# Looking among crystals that contain boron for a given effective electron mass

The target is an effective electron mass of 0.448 mₑ, within 0.020 mₑ, and the candidates are 15 crystals that contain boron. Calculations with r2SCAN in VASP 6.6.1 are run for one of them at a time.

Earlier calculations give the minimum direct gap of each candidate, as listed below.

```
candidate,structure,minimum direct gap (eV)
GaBN2,P-4m2,3.942
Al3B3SbP2N3,P31m,0.876
B2SbP,R3m,1.688
YSc4BN6,P2/m,0.641
Na2AlBSe4,I-4,3.351
Sc3Al2BN6,Amm2,1.547
InB2PN2,P3m1,0.564
ScB3N4,P-43m,3.960
CuBSe2,I-42d,1.719
Sc3Al2BN6,P3m1,3.053
BP,wurtzite,2.941
Al3BAs2P2,Pm,0.976
AlB3N4,P-43m,4.161
Al2InBP4,Cm,0.750
GaB2SbP2,P3m1,0.622
```

In earlier results for crystals that contain boron, the minimum direct gap and the effective electron mass mostly rise together: a larger minimum direct gap tends to come with a larger effective electron mass. This informs which candidate we take.

First we calculate Al3BAs2P2 and obtain 0.360 mₑ.

We are below the target, so we move to a larger minimum direct gap and take CuBSe2 (1.719 eV). The result is 0.423 mₑ.

Since the value is too low, we pick a candidate with a larger minimum direct gap. That is BP, at 2.941 eV, which yields 0.338 mₑ.

Contrary to the rule of thumb, BP took us further from the target. The minimum direct gap alone does not decide the outcome, and we carry on. We are below the target, so we move to a larger minimum direct gap and take GaBN2 (3.942 eV). The result is 0.458 mₑ.

With this crystal the target of 0.448 mₑ is met, and the search ends after four runs.